### Choosing the biaxial strain in the (10-10) plane at which FePd (R-3m) attains a required mean nearest-neighbour distance

We want the biaxial strain in the (10-10) plane at which FePd (R-3m) has a mean nearest-neighbour distance of 2.6310 Å, within 0.0030 Å. To find it, runs are made with PBE in Quantum ESPRESSO. The choice of settings is limited to -3, -2, -1 and 0 %, and no further values can be calculated.

A first calculation at −1 % yields 2.6667 Å.

The current value is too high. It is known that stretching a crystal usually moves its atoms apart, so the appropriate next step is −3 %, for which the value is 2.6308 Å. That is close enough to the target to count, and the search ends here.